Using PBEsol in VASP 6.6.1, we determine the share of Sb replaced by P at which GaAlSb2 (Cm) attains a lattice parameter b of 3.867 Å, to within 0.020 Å. We compute this quantity only at 0, 25, 50, 75 and 100 %.

At 25 %, the calculation yields 4.222 Å. The value exceeds the target. Since one run does not reveal the direction, we calculate a second point at 0 % and obtain 4.347 Å. A linear estimate from the last two runs puts the target near 96 %, so we run at 100 %, the closest available setting, and obtain 3.859 Å. With this value inside the tolerance around the target of 3.867 Å, the search concludes.